PBE calculations in VASP are used to find at which pressure the lattice parameter b of ZrTaSi2 (Pmmm) equals 3.750 Å, within 0.004 Å. The accessible settings are limited to 0, 4, 8, 12 and 16 GPa, and no intermediate values can be run.

Starting at 0 GPa, the result is 3.806 Å. It is known that pressure usually shortens the lattice parameters. With the current value too high, the search moves to 4 GPa, and the run returns 3.786 Å. Drawing a straight line through the last two results points to about 11.2 GPa. At 12 GPa, the nearest setting available, the result is 3.750 Å. This is within the tolerance of the target, and the search ends.